Screening crystals that contain tin by mean nearest-neighbour distance

Goal: among 11 crystals that contain tin, find one with a mean nearest-neighbour distance of 2.77 Å, within 0.02 Å. Mean nearest-neighbour distance is calculated one candidate at a time with r2SCAN-L in VASP.

Available beforehand: mean atomic mass for every candidate.

| candidate | mean atomic mass (u) |
|---|---|
| CaCu2Sn2 (I4/mmm) | 81 |
| SrSnSe3 (cubic perovskite) | 89 |
| AuSn (NiAs type) | 158 |
| Pd3Sn (Fm-3m) | 109 |
| CaCu2Sn2 (P4/nmm) | 81 |
| Au7Sn (Fm-3m) | 187 |
| Nb3Sn (Pm-3n) | 99 |
| Ni3Sn (Fm-3m) | 74 |
| ZnSnAsP (R3m) | 72 |
| CdSnAsP (R3m) | 84 |
| SnC7 (P-43m) | 25 |

Earlier results on crystals that contain tin show a trend: where mean atomic mass is higher, mean nearest-neighbour distance is mostly larger. Candidates are chosen with this in mind. First candidate: ZnSnAsP. Mean nearest-neighbour distance: 2.47 Å. Result too low. Next candidate Pd3Sn, mean atomic mass 109 u, higher than before. Result 2.77 Å. This crystal is the one the search was looking for.